We search 13 films with (11-20) faces for a surface energy of 0.40 J/m², with a tolerance of 0.08 J/m², calculating one candidate at a time with PBEsol in GPAW 26.7.0. Earlier calculations have already provided the mean nearest-neighbour distance for all the candidates, which are listed here.

| candidate | crystal structure | film | mean nearest-neighbour distance (Å) |
|---|---|---|---|
| MgZn2S3(11-20) | P3m1 | 7.7 Å | 2.2910 |
| MgCdTe2(11-20) | P3m1 | 6.9 Å | 2.7465 |
| TlBiTeSe(11-20) | R3m | 6.6 Å | 2.8287 |
| YB2(11-20) | P6/mmm | 8.2 Å | 2.0345 |
| Tl3AsSe3(11-20) | R3m | 14.6 Å | 2.6761 |
| GeBiTe2(11-20) | R-3m | 8.3 Å | 2.8231 |
| PtTe2(11-20) | CdI2 type | 10.1 Å | 2.6016 |
| In3Pd2(11-20) | P-3m1 | 6.8 Å | 2.7158 |
| Cd2PI(11-20) | P3m1 | 4.3 Å | 2.5323 |
| Al2InAs3(11-20) | P3m1 | 8.2 Å | 2.4723 |
| NbN(11-20) | WC type | 5.9 Å | 2.0990 |
| Ga3Sb2As(11-20) | P3m1 | 6.3 Å | 2.5539 |
| TiCu(11-20) | WC type | 7.9 Å | 2.4480 |

Previous work on films with (11-20) faces shows that a larger mean nearest-neighbour distance mostly comes with a lower surface energy, which gives us a sensible order in which to try the candidates. First, NbN(11-20) is calculated, giving a surface energy of 3.18 J/m². Too high. A larger mean nearest-neighbour distance should help, so GeBiTe2(11-20) is next, with a mean nearest-neighbour distance of 2.8231 Å. It gives 0.35 J/m². The result for GeBiTe2(11-20), 0.35 J/m², is close enough to 0.40 J/m², and the search ends after two runs.